We want to find, among 9 crystals that contain potassium, one with a band gap of 2.723 eV give or take 0.090 eV. Each candidate is calculated in turn using PySCF with LDA. The structures used here were relaxed beforehand with PBE. To guide the choice, here is the known mean atomic mass of each candidate.

<table>
<tr><th>candidate</th><th>structure</th><th>mean atomic mass (u)</th></tr>
<tr><td>K2SnCl6</td><td>Fm-3m</td><td>45.5</td></tr>
<tr><td>KTaO3</td><td>cubic perovskite</td><td>53.6</td></tr>
<tr><td>K4Ag2BiSb</td><td>Amm2</td><td>87.9</td></tr>
<tr><td>K2Se3</td><td>Cmc2_1</td><td>63.0</td></tr>
<tr><td>Cs3KAg2BiSb</td><td>Pm</td><td>123.0</td></tr>
<tr><td>K2Si2Sn2O7</td><td>P-3m1</td><td>37.2</td></tr>
<tr><td>CsK3Ag2BiSb</td><td>Pm</td><td>99.6</td></tr>
<tr><td>K2Sn2SbAs</td><td>P3m1</td><td>85.4</td></tr>
<tr><td>K4NbSbO6</td><td>P3</td><td>38.9</td></tr>
</table>

Previous results for crystals that contain potassium show band gap mostly decreasing as mean atomic mass increases, so the candidates are chosen with that in mind.

The first candidate is KTaO3, and its band gap comes out at 2.266 eV. The result is below the target. Next is K4NbSbO6, whose mean atomic mass is lower at 38.9 u, and it comes out at 2.740 eV. The result of 2.740 eV for K4NbSbO6 is within tolerance, and the search ends here after two runs.